The task is to find, among 12 crystals of three elements, one whose minimum direct gap is 1.1 eV to within 0.1 eV. Each candidate is calculated separately with PBE+D3(BJ) in Quantum ESPRESSO 7.5. For all candidates, the mean atomic mass is known in advance:

```
candidate         mean atomic mass (u)
MgIn2Se4 (I-42d)                  81.4
SiPbCl6 (P312)                    56.0
ZnPb2I6 (P3m1)                   137.9
Ga2TeSe (P3m1)                    86.5
NaHS (P4/nmm)                     18.7
NaBiO2 (P4mm)                     66.0
HgSO4 (Pmn2_1)                    49.4
MgCdCl4 (P2/m)                    46.4
CaSnF4 (P4/nmm)                   39.1
As2Te2Se (R-3m)                   96.8
In8Se7S (P3m1)                    94.0
Mg4H2O5 (P-3m1)                   16.3
```

For crystals of three elements, earlier results show that mean atomic mass and minimum direct gap mostly move in opposite directions: a higher mean atomic mass usually means a smaller minimum direct gap. The choice follows from this.

The first candidate is Ga2TeSe, with a minimum direct gap of 0.3 eV. Since the value is too low, we choose NaBiO2, whose mean atomic mass is lower, at 66.0 u. Its result is 1.3 eV. A linear estimate based on the last two results points to a mean atomic mass of about 70.1 u. We take MgIn2Se4, whose mean atomic mass of 81.4 u is closest among those left, and get 1.1 eV. No further crystals need to be checked, since this one is within the tolerance of the target.